Looking for the biaxial strain in the (001) plane that puts the density of Ta4NbN5 (Amm2) at 14.036 g/cm³ to within 0.030 g/cm³, using PBEsol calculations in Quantum ESPRESSO 7.5. The available settings are limited to -3, -2, -1 and 0 %, and the answer must be sought among these.

We started at 0 % and got 13.851 g/cm³.

The value so far is too low. Since stretching a crystal usually lowers its density, the next run uses −1 %, which gives 14.051 g/cm³.

That is within the tolerance, so the search stops here after two runs.

For the record, interpolation between runs puts exactly 14.036 g/cm³ at about −0.92 %.